## Strain along [0001] under uniaxial stress as a means of setting the transverse strain of Ga3AlAs4 (P3m1)

Using GPAW 26.7.0 and PBEsol, a series of runs was performed on Ga3AlAs4 (P3m1) to locate the strain along [0001] under uniaxial stress at which its transverse strain equals -0.16 % within 0.03 %. Runs can be carried out at -1.5, -0.75, +0.75 and +1.5 % and at no other settings.

At -1.5 %, the initial calculation yields 0.29 %. So far the value is too high. It is known that a crystal that is stretched in one direction usually shrinks across it. The search therefore continues with -0.75 %, and the result is 0.14 %. A straight line through the last two runs reaches the target at about +0.75 %. The nearest available setting, +0.75 %, gives -0.14 %. The tolerance is satisfied with this run, which concludes the search after three runs.

The table below lists each run described above, in the sequence in which it was performed.

```json
[
  {"strain (%)": -1.5, "transverse strain (%)": 0.29},
  {"strain (%)": -0.75, "transverse strain (%)": 0.14},
  {"strain (%)": 0.75, "transverse strain (%)": -0.14}
]
```